We search for the share of O replaced by N that brings the maximum gap near the Fermi level of BaSrTi2O6 (Cm) to 2.307 eV ± 0.070 eV. All runs use PBE in GPAW. Runs are possible only at 0, 4.17, 8.33 and 16.67 %.

The search begins at 4.17 %, which gives 1.415 eV. This lies below the target. A second setting, 16.67 %, is tried to find the direction. The result is 0.970 eV. That moved away from the target. We switch to 0 % and get 2.340 eV. This value is within the tolerance of the target. The search took three runs in total.